### Finding the biaxial strain in the (100) plane that gives Ni3PdSi3Ge (Pm) the wanted mean nearest-neighbour distance

Here we search for the biaxial strain in the (100) plane at which the mean nearest-neighbour distance of Ni3PdSi3Ge (Pm) equals 2.322 Å to within 0.001 Å, using r2SCAN in GPAW. Calculations are only available at the following settings: -1, 0, +1 and +2 %.

We start at +1 %, which gives 2.316 Å. With the value too low at this point, the physics helps: stretching a crystal usually moves its atoms apart. Following that, the next setting is +2 %, which gave 2.322 Å. This meets the target of 2.322 Å within the tolerance, so no further runs are needed.